## Biaxial strain in the (001) plane needed for a chosen density in Ge (diamond)

The density of Ge (diamond) should come to 5.052 g/cm³, give or take 0.006 g/cm³. We vary the biaxial strain in the (001) plane and compute the density with PBE in CP2K. We can only run the calculations at -1, -0.5, 0, +0.5 and +1 %.

Starting at 0 % yields 5.019 g/cm³.
The value so far is too low. Since stretching a crystal usually lowers its density, the next setting is -1 %. It gives 5.083 g/cm³.
A straight line through the last two runs reaches the target near -0.52 %. The closest available setting is -0.5 %, which gives 5.051 g/cm³.
That matches 5.052 g/cm³ within the tolerance, and the search is done.